The problem is to find the biaxial strain in the (001) plane at which the volume per atom of GaIn2As2P (Cm) reaches 24.68 Å³, within 0.06 Å³. Calculations with PBEsol in the unnamed code are used to answer it. Calculations are available only at the following settings: -2, -1, 0, +1 and +2 %.

A first calculation at 0 % gives a value of 25.28 Å³.

We know from physics that stretching a crystal usually gives it more volume. With the present value too high, the appropriate next setting is -2 %, and the calculation there gives 24.70 Å³. This agrees with the target within the tolerance, and the search concludes.